Selection by electronic permittivity among crystals that contain lead

This section searches 11 crystals that contain lead for one whose electronic permittivity is 6.3, within 0.1. Each candidate is calculated separately with LDA in VASP.

Values of minimum direct gap from earlier calculations are available for all candidates and are given below.

\begin{tabular}{lr}
\hline
candidate & minimum direct gap (eV) \\
\hline
SrZr2PbO6 (Pmm2) & 3.4 \\
SiPbO3 (cubic perovskite) & 3.0 \\
SnPbBi2O6 (R3) & 2.2 \\
SrHf2PbO6 (Fm-3m) & 3.2 \\
PbClF (half-Heusler) & 4.0 \\
Ba2ZrPbO6 (P4/mmm) & 2.0 \\
SrHfTiPbO6 (I-4) & 2.6 \\
MgPbSe2 (P3m1) & 1.3 \\
SrZr2PbO6 (Fm-3m) & 3.1 \\
SrTi2PbO6 (Fm-3m) & 1.9 \\
BaZr2PbO6 (Pmm2) & 3.6 \\
\hline
\end{tabular}

Among crystals that contain lead, earlier calculations indicate that those with a larger minimum direct gap generally have a lower electronic permittivity, and the selection was made on this basis. For the first candidate, SiPbO3, the electronic permittivity comes out as 5.9. This result is too low, so a crystal with a smaller minimum direct gap is taken next: SrHfTiPbO6, with 2.6 eV. It gives 6.4. Its value lies within the tolerance, and it is thus the crystal sought.